## Finding a crystal with a wanted density of states near the Fermi level among crystals of space group P2_1 that contain germanium

The question is which of 8 crystals of space group P2_1 that contain germanium has a density of states near the Fermi level of 0.404 states/eV per atom, within 0.020 states/eV per atom. We calculate the density of states near the Fermi level with r2SCAN in VASP, one candidate at a time. The candidates and their known mean atomic mass are listed in the table.

```
candidate  mean atomic mass (u)
CoPtSiGe                     89
CoIrSiGe                     88
IrRuSiGe                     99
NiPdSiGe                     66
Ni2SiGe                      55
PdRuSiGe                     77
RuMoGe2                      86
NiRuSiGe                     65
```

Earlier results for crystals of space group P2_1 that contain germanium show that those with a higher mean atomic mass mostly have a higher density of states near the Fermi level. We use this to guide the choice of candidates.

A first run for PdRuSiGe yields 0.132 states/eV per atom.

This falls short of the target. A candidate with a higher mean atomic mass is needed, and IrRuSiGe, with a mean atomic mass of 99 u, gives 0.663 states/eV per atom.

From a linear estimate through the last two points, the target corresponds to a mean atomic mass near 88 u. The closest candidate left is CoIrSiGe, at 88 u, which yields 0.312 states/eV per atom.

The last two results define a straight line that reaches the target at a mean atomic mass of about 91 u. Among those left, CoPtSiGe is closest (89 u), and its result is 0.417 states/eV per atom.

This crystal is the one we were looking for, so the search stops here.